Which biaxial strain in the (0001) plane gives Cr2AlC (P6_3/mmc) the wanted mean nearest-neighbour distance

The goal is to find the biaxial strain in the (0001) plane at which the mean nearest-neighbour distance of Cr2AlC (P6_3/mmc) comes to 2.1145 Å, give or take 0.0006 Å. The tool for this is PBEsol, run in GPAW. Runs were possible at a fixed set of values, namely -2.25, -1.5, -0.75 and 0 %.

The search begins at 0 %, which gives 2.1193 Å. The value stands too high at this point. Because stretching a crystal usually moves its atoms apart, the right move is clear. The search goes to −0.75 %. There it finds 2.1148 Å. That is within the tolerance, so the search ends here.